Calculations with CHGNet 0.3.0 in the chgnet package are used to find the pressure at which Rb2Se (antifluorite) has a density of 3.7 g/cm³, to within 0.1 g/cm³. Calculations are available for 0, 1, 2 and 4 GPa only.

At 0 GPa, the first run yields 3.1 g/cm³. It is known that pressure raises the density. As the current value is too low, 2 GPa is run next and gives 3.5 g/cm³.

The setting is moved on in the same direction to 4 GPa, as the last step was too short. The result is 3.7 g/cm³. The target of 3.7 g/cm³ is met within the tolerance, and the search is stopped.